A wanted effective electron mass within a set of crystals of space group Pm

Among 9 crystals of space group Pm, we look for an effective electron mass of 0.758 mₑ, within 0.050 mₑ. The effective electron mass of each candidate is calculated in turn, with rVV10 in VASP.

From earlier calculations we already know the band gap of every candidate. These values are collected in the following table.

```
candidate	band gap (eV)
Zn3SnTeSe3	0.650
Sn4TeSeS2	0.520
Bi4Se3S3	1.049
CrMo3O12	1.028
Ge2Pb2TeSe2S	0.422
W4Te7Se	0.733
Th2SeS5	1.403
Cr3WO12	1.085
ThSe2S	0.946
```

Among crystals of space group Pm, a larger band gap has mostly gone with a larger effective electron mass in earlier results. This tells us where to look first. The search starts at Zn3SnTeSe3, and the effective electron mass we obtain is 0.271 mₑ. Too low. We therefore choose ThSe2S, with a larger band gap of 0.946 eV, and obtain 0.399 mₑ. Since we are below the target, we move to a larger band gap. The candidate is Cr3WO12 (1.085 eV), and it gives 1.821 mₑ. Fitting a straight line through the last two points, we aim for a band gap of about 0.981 eV. That leads us to CrMo3O12 (1.028 eV), which gives 1.524 mₑ. After four runs, the search ends without a match. The results so far, together with the rule that guided the search, place the wanted crystal at a band gap between 0.946 eV and 1.028 eV, but none of the untried candidates falls in that range. The closest result was that of ThSe2S, at 0.399 mₑ.